### Pressure and the lattice parameter c of SnBi2Sb2Te7 (P-3m1)

The target was a lattice parameter c of 23.30 Å, within 0.02 Å, for SnBi2Sb2Te7 (P-3m1), to be reached by choosing the pressure. The calculations were done with PBE+D3(BJ) in VASP. Runs were possible only at 0, 0.5, 1 and 1.5 GPa.

The first run, at 0 GPa, gave 23.60 Å.
The value so far was too high. Since pressure usually shortens the lattice parameters, the next run used 1 GPa, which gave 23.39 Å.
The straight line through the two latest points met the target at about 1.43 GPa. At 1.5 GPa, the nearest available setting, the result was 23.30 Å.
The result matched the target of 23.30 Å within the tolerance, and no further runs were made.